For Co5Ru (C2/m), a volume per atom of 10.79 Å³ is wanted, within 0.03 Å³. The biaxial strain in the (100) plane that gives it is found from PBEsol calculations in VASP. Available settings: -3, -2, -1 and 0 %. No other settings can be run.

A first run at −3 % gives 10.42 Å³. −1 % is chosen next. The reason is that the current value is too low and stretching a crystal usually gives it more volume. The run at −1 % gives 10.77 Å³. With this, the tolerance is met after two runs. No further runs are made.